## Screening crystals that contain phosphorus for a target mean nearest-neighbour distance

I want to find, among 9 crystals that contain phosphorus, one with a mean nearest-neighbour distance of 2.48 Å, within 0.03 Å. I compute the candidates one after another with PBEsol in GPAW. Known beforehand is the mean atomic mass of each candidate, as listed here:

```
candidate          mean atomic mass (u)
Al2In2SbP3 (Amm2)                    62
LaLuBiP (R3m)                       138
B2AsPO8 (I-4)                        21
Be2Si2As3P (Pm)                      41
Na2PC2N (Pmm2)                       19
Ta2NbMoP4 (Pmm2)                     84
Ta2CrMoP4 (P3m1)                     79
InBAsP (P3m1)                        58
LaNi2P2 (I4/mmm)                     64
```

For crystals that contain phosphorus, earlier results show the mean atomic mass and the mean nearest-neighbour distance mostly rising together: a higher mean atomic mass, a larger mean nearest-neighbour distance. I choose the candidates with this in mind. The first candidate is B2AsPO8, which gives 1.50 Å. The value is below the target. I move to Ta2NbMoP4, whose mean atomic mass is higher (84 u), and obtain 2.48 Å. With this crystal the target is met, and I end the search after two runs.